Calculations with r2SCAN+rVV10 in VASP were used to determine the strain along [100] under uniaxial stress for which TiAlCoPt (Pmmm) reaches a Fermi velocity of 3.097 ×10⁵ m/s, within 0.030 ×10⁵ m/s. We took structures that had already been relaxed with PBEsol. Calculations are available only at -2, -1, 0, +1 and +2 %, so the answer is limited to these settings.

At +1 %, the starting point, the result is 3.146 ×10⁵ m/s. This is too high, and since one run does not show which way to go, we made a second run at -1 %, which gives 2.860 ×10⁵ m/s. Between -1 % and +1 % the value passes the target, so 0 % is chosen next. The result is 3.007 ×10⁵ m/s. The search ends without a match. The settings 0 % and +1 % are neighbours, and the target of 3.097 ×10⁵ m/s falls between their results, yet both miss the tolerance. The closest result, 3.146 ×10⁵ m/s, comes from +1 %. Interpolating linearly between the two suggests about +0.6 %.

The table below lists all runs described above, in the order in which they were made.

| strain (%) | mean Fermi velocity (×10⁵ m/s) |
|---|---|
| 1 | 3.146 |
| -1 | 2.860 |
| 0 | 3.007 |